The task is to find a share of Na replaced by Ag for NaLiSe (half-Heusler). At that share of Na replaced by Ag, the density should be 4.59 g/cm³, within 0.10 g/cm³. Calculations with PBE in GPAW 26.7.0 answer this. The settings at which a calculation may be performed are restricted to 0, 25, 50, 75 and 100 %.

The first run is at 0 %. It gives 2.64 g/cm³.

The first run used a setting at one end of the range. Its result was too low. Only settings on one side remain. The next run uses 50 %. It gives 3.89 g/cm³.

A linear estimate from the last two runs points to about 78 %. The run at 75 % is the nearest possible. Its value is 4.55 g/cm³.

The target is 4.59 g/cm³, and this is within the tolerance. We stop here.